This search looked for an effective hole mass of 2.24 mₑ, within 0.08 mₑ, among 11 crystals of three elements. The effective hole mass was computed candidate by candidate with SCAN in GPAW. Structure relaxation had been done earlier with PBEsol.

The table below records the minimum direct gap of each candidate, taken from earlier calculations.

```
candidate           minimum direct gap (eV)
YTaO4 (Cmmm)                           3.20
TiSiO4 (Cmmm)                          1.55
Al3P2N (P3m1)                          0.48
MgZnSe2 (P3m1)                         2.18
MgSb2O6 (P4_2/mnm)                     1.94
Al2SbAs (P-4m2)                        0.99
Al3As2P (P3m1)                         2.56
InB3P4 (I-42m)                         0.83
TiSiC2 (R3m)                           1.66
ScInN2 (Pm)                            2.05
Si3GeO8 (C2)                           5.45
```

Earlier results for crystals of three elements showed that those with a larger minimum direct gap mostly had a larger effective hole mass. This trend guided the choice of candidates. For Al3P2N, the first candidate, the result was 0.39 mₑ. Too low. A larger minimum direct gap was sought, and YTaO4, at 3.20 eV, gave 2.29 mₑ. After two runs, YTaO4 gave 2.29 mₑ, meeting the target of 2.24 mₑ.